**A target entropy at 298 K among crystals of three elements**

Which of 9 crystals of three elements has an entropy at 298 K of 28.67 J/(K·mol of atoms), within 0.60 J/(K·mol of atoms), is determined by calculating the entropy at 298 K for one candidate at a time with PET-OMAD-S in UPET. For every candidate, the mean atomic mass is available in advance, as listed here.

| candidate | mean atomic mass (u) |
|---|---|
| Ga2InP3 (Imm2) | 58 |
| Zr2CN (P4/mmm) | 52 |
| Al4NiRh3 (Im-3m) | 59 |
| LiYS2 (R-3m) | 40 |
| ZrPtSi (Pnma) | 105 |
| TaRuSb (half-Heusler) | 135 |
| Zr2HfN3 (I4/mmm) | 67 |
| BaCd2P2 (P-3m1) | 85 |
| TiRu2Si (P4/mmm) | 70 |

For crystals of three elements, earlier results indicate that the entropy at 298 K is mostly higher where the mean atomic mass is higher. Candidates are chosen accordingly.

The first candidate is ZrPtSi, with a calculated entropy at 298 K of 29.82 J/(K·mol of atoms). With the result too high, BaCd2P2 is calculated next, as its mean atomic mass of 85 u is lower. The value obtained is 38.21 J/(K·mol of atoms). The result for BaCd2P2 moved away from the target, against the rule of thumb, so the mean atomic mass is not all that counts. The search is continued. As the last value lies above the target, LiYS2, with a lower mean atomic mass of 40 u, follows. It yields 28.72 J/(K·mol of atoms). This crystal is therefore the one sought, and the search ends after three runs.